A search over the biaxial strain in the (001) plane for a target mean nearest-neighbour distance in ZnPbP2 (I-42d)

For ZnPbP2 (I-42d), the task is to find the biaxial strain in the (001) plane at which the mean nearest-neighbour distance comes to 2.4502 Å, give or take 0.0020 Å. The runs were done with r2SCAN+rVV10 in the unnamed code. Keep in mind that we can only run the calculations at 0, +1, +2 and +3 %, so the answer has to be one of those settings.

I started at +3 %, which gives 2.4536 Å. The current result is too high, and stretching a crystal usually moves its atoms apart. Putting those two together, the next setting to try was +2 %. It gave 2.4451 Å. Between +2 % and +3 % there is no setting left to try, and neither result is within the tolerance of the target. The target, 2.4502 Å, lies between them. The nearest result is that of +3 %, 2.4536 Å, and a linear interpolation puts the crossing at about +2.6 %.